The question is which of 11 crystals that contain bismuth has a minimum direct gap of 1.2 eV, within 0.1 eV. We calculate the minimum direct gap one candidate at a time, with revPBE+D3(BJ) in CP2K.

Before choosing, we list the mean nearest-neighbour distance of each candidate, which earlier calculations have already provided.

```
candidate   structure  mean nearest-neighbour distance (Å)
K3Bi            Fm-3m                               3.6975
BiTeCl         P6_3mc                               2.9898
AuBiCl4          Cmmm                               2.6926
Cs2LiBiBr6     P4/mmm                               2.9891
Bi2Te2S           R3m                               2.9624
Rb3Bi           Fm-3m                               3.9131
BiIO           P4/nmm                               2.6962
NaBiSe2          R-3m                               2.9453
AgBiTeSe          R3m                               2.8070
TlBiI4           Cmmm                               3.1295
BiClO          P4/nmm                               2.5920
```

Earlier results for crystals that contain bismuth show that those with a larger mean nearest-neighbour distance mostly have a smaller minimum direct gap, and this guides the choice.

The search begins with Rb3Bi, whose minimum direct gap turns out to be 0.3 eV. Too low. The next candidate, TlBiI4, has a smaller mean nearest-neighbour distance of 3.1295 Å and gives 1.0 eV. The straight line through the two most recent results meets the target at a mean nearest-neighbour distance near 2.9056 Å. So NaBiSe2 is next, at 2.9453 Å, and it gives 1.3 eV. This crystal satisfies the requirement, and we can stop after three runs.